Among 14 crystals of two elements, we want one whose density is 3.186 g/cm³, within 0.100 g/cm³. The density comes from PBE calculations in VASP, one crystal at a time. Below is the mean atomic mass of each candidate. These values are already known.

<table>
<tr><th>candidate</th><th>mean atomic mass (u)</th></tr>
<tr><td>Si5Ge (P-62m)</td><td>36</td></tr>
<tr><td>AlN (R3m)</td><td>20</td></tr>
<tr><td>Al4Co (Cm)</td><td>33</td></tr>
<tr><td>Si7B (Im-3m)</td><td>26</td></tr>
<tr><td>AsSe3 (Cu3Au type)</td><td>78</td></tr>
<tr><td>Ti2Co (antifluorite)</td><td>52</td></tr>
<tr><td>Ru2C (P-3m1)</td><td>71</td></tr>
<tr><td>Sb2As (R3m)</td><td>106</td></tr>
<tr><td>Ga2Sb (P6/mmm)</td><td>87</td></tr>
<tr><td>ZnS (P4_12_12)</td><td>49</td></tr>
<tr><td>Ga4Si (P-3m1)</td><td>61</td></tr>
<tr><td>Ti3Ge2 (P-3m1)</td><td>58</td></tr>
<tr><td>Si3B4 (P-43m)</td><td>18</td></tr>
<tr><td>ZrSi2 (P6/mmm)</td><td>49</td></tr>
</table>

Among crystals of two elements, the density is mostly higher where the mean atomic mass is higher. This is known from earlier results. We choose candidates with it in mind.

First we calculate AsSe3. Its density is 6.368 g/cm³.

This is too high. So we pick a crystal with a lower mean atomic mass: Si5Ge, with 36 u. It gives 3.831 g/cm³.

A straight line through the last two results reaches the target at a mean atomic mass of about 25 u. The nearest remaining candidate is Si7B, with 26 u. We get 3.175 g/cm³.

This value is close enough to 3.186 g/cm³. We have found our crystal.